There are 13 crystals of space group Imma to choose from. We want one with a density of states near the Fermi level of 0.242 states/eV per atom, give or take 0.010 states/eV per atom. We calculate one candidate at a time with r2SCAN in VASP 6.6.1. The structures used here come from an earlier relaxation with PBEsol.

Below is the known mean atomic mass for each candidate.

```
candidate  mean atomic mass (u)
HfVRe                    138.55
NbCoCu                    71.80
RbHg2                    162.22
MgZnNi                    49.46
WMoN                      97.93
CdCuAg                    94.61
ZnInPt                   125.09
MgCuAg                    65.24
LaCoO3                    49.17
AlCoCu                    49.82
AlCuAg                    66.13
SrRuO3                    47.34
CaZn2                     56.95
```

For crystals of space group Imma, earlier results show that the mean atomic mass and the density of states near the Fermi level mostly rise together. So a higher mean atomic mass points to a higher density of states near the Fermi level. I chose candidates with this in mind. The search begins with HfVRe. Its density of states near the Fermi level is 0.445 states/eV per atom. The value is too high, so the next crystal needs a lower mean atomic mass. We try WMoN (97.93 u) and get 0.478 states/eV per atom. For WMoN, the result went the wrong way. The rule of thumb does not hold here. The mean atomic mass alone does not decide the result. The search goes on. Since the result is too high, we look for a lower mean atomic mass. CaZn2 has 56.95 u. Its result is 0.473 states/eV per atom. This is too high. So we pick a crystal with a lower mean atomic mass: SrRuO3, with 47.34 u. It gives 0.238 states/eV per atom. That matches the target of 0.242 states/eV per atom within the tolerance. The search ends with this crystal.